Locating a crystal with a specified elastic constant C12 among crystals that contain thallium

Of 11 crystals that contain thallium, the aim was to identify one with an elastic constant C12 of 10.4 GPa, to within 1.0 GPa. The elastic constant C12 was obtained with PET-OMat-S in UPET, candidate by candidate.

Before the search, the formation energy of every candidate was available from earlier work, and these values were tabulated as follows.

```json
[
  {"candidate": "LaTlSe2 (R-3m)", "formation energy (eV/atom)": -1.4622},
  {"candidate": "TlGeI3 (cubic perovskite)", "formation energy (eV/atom)": -0.5081},
  {"candidate": "Tl5AgSe3 (P-62m)", "formation energy (eV/atom)": -0.2410},
  {"candidate": "GdTl3 (Cu3Au type)", "formation energy (eV/atom)": -0.2944},
  {"candidate": "AlTlSeS (P4/mmm)", "formation energy (eV/atom)": -0.2415},
  {"candidate": "Rb2GaTlCl6 (P4/mmm)", "formation energy (eV/atom)": -1.4669},
  {"candidate": "TlBiTe2 (R-3m)", "formation energy (eV/atom)": -0.3076},
  {"candidate": "CsTlICl (P4mm)", "formation energy (eV/atom)": -1.4395},
  {"candidate": "Y3V3Tl2C2 (P-4m2)", "formation energy (eV/atom)": -0.0997},
  {"candidate": "PrTl3 (Cu3Au type)", "formation energy (eV/atom)": -0.3489},
  {"candidate": "Lu3TlC (Pm-3m)", "formation energy (eV/atom)": -0.5530}
]
```

Earlier results for crystals that contain thallium showed that those with a higher formation energy mostly had a higher elastic constant C12, and this guided the choice of candidates.

1. Starting with Tl5AgSe3, the elastic constant C12 was found to be 31.8 GPa.
2. The value exceeded the target, and CsTlICl, whose formation energy of −1.4395 eV/atom was lower, was calculated next. It gave 11.1 GPa.

It was thus the crystal the search had aimed at, and no further candidates were examined.